At which strain along [100] under uniaxial stress does the transverse strain of CuInS2 (P-4m2) reach 0.344 %, within 0.070 %? This is determined by calculations with PET-OMAD-S in UPET 0.3.1. No settings other than -2, -1, +1 and +2 % can be run.

The first run is made at −2 %. Result: 0.696 %. The value so far is too high. Since a crystal that is stretched in one direction usually shrinks across it, the next setting was taken on the side this indicates: −1 %, which gave 0.344 %. The result lies within the tolerance of the target, so the search was ended after two runs.